### Screening crystals that contain titanium by mean nearest-neighbour distance

The question: which of 10 crystals that contain titanium has a mean nearest-neighbour distance of 2.06 Å, within 0.02 Å? We calculate the mean nearest-neighbour distance with PET-OMAD-S in UPET, one candidate at a time.

We start from the known mean atomic mass of each candidate:

| candidate | structure | mean atomic mass (u) |
|---|---|---|
| TiCo2IrSi4 | Pm | 58.8 |
| Ba2TiSnO6 | P4/mmm | 53.7 |
| TiNbRu2 | Pmma | 85.7 |
| Ti4CN | I-4m2 | 36.2 |
| TiRu4Si3 | Im-3m | 67.1 |
| Cs2TiCl6 | Fm-3m | 58.5 |
| TiTaW | Imma | 137.6 |
| HfTiC2 | I4_1/amd | 62.6 |
| Na2TiO3 | C2/c | 23.6 |
| Ti3Ta3Si2B | P31m | 83.7 |

Earlier results give a guide for crystals that contain titanium: when the mean atomic mass is higher, the mean nearest-neighbour distance is mostly larger as well. The first candidate is TiTaW, and its mean nearest-neighbour distance comes out as 2.75 Å. Too high, so we move to a lower mean atomic mass and try Ba2TiSnO6 (53.7 u), which gives 2.16 Å. A straight line through the last two results puts the target at a mean atomic mass of about 39.5 u. Of those left, Ti4CN comes nearest (36.2 u), and it gives 2.05 Å. Close enough to 2.06 Å. This crystal is the one we were after.